**Finding the pressure at which ReB2 (P6_3/mmc) reaches a given phonon-limited resistivity at 300 K**

At which pressure does ReB2 (P6_3/mmc) have a phonon-limited resistivity at 300 K of 5.3 μΩ cm, within 0.1 μΩ cm? The calculations below, done with PBEsol in the unnamed code, answer this. Settings other than 0, 4, 8, 12 and 16 GPa cannot be run.

The first setting is 12 GPa. The result is 5.1 μΩ cm. The value is too low. With only one run the direction is unknown, so I tried 4 GPa, which gives 5.5 μΩ cm. A linear estimate through the last two runs gives about 8.0 GPa. 8 GPa is the nearest setting there, with 5.3 μΩ cm. This lies within the tolerance of the target, which ends the search.